The biaxial strain in the (010) plane at which the volume per atom of Na3HfF8 (Cmcm) equals 15.24 Å³ within 0.06 Å³ is sought. Calculations are carried out with PET-OMAD-S in UPET. Runs are restricted to the settings -4.5, -3, -1.5 and 0 %.

At 0 %, a value of 15.63 Å³ is obtained in the first run. So far the result is too high. It is known that stretching a crystal usually gives it more volume. The search is therefore moved to -3 %, and 14.83 Å³ is obtained. The last two runs are joined by a straight line, which meets the target at roughly -1.5 %. A run at -1.5 %, the nearest available setting, yields 15.23 Å³. With this result inside the tolerance, the search is complete after three runs.